For Si (diamond), the isotopically pure lattice thermal conductivity at 300 K is to be brought to 135.32 W/(m K), within 0.40 W/(m K), by varying the biaxial strain in the (001) plane. Calculations with PBEsol in VASP 6.6.1 supply the values. The accessible settings are limited to -3, -2, -1 and 0 %.

The search begins at 0 %, which gives 137.25 W/(m K). A value too high at the extreme setting leaves settings on one side only. Of these, −2 % comes next. Its result is 135.13 W/(m K). The result of 135.13 W/(m K) at −2 % lies within the tolerance. The search ends after two runs. Exactly 135.32 W/(m K) would correspond, by interpolation, to about −1.82 %.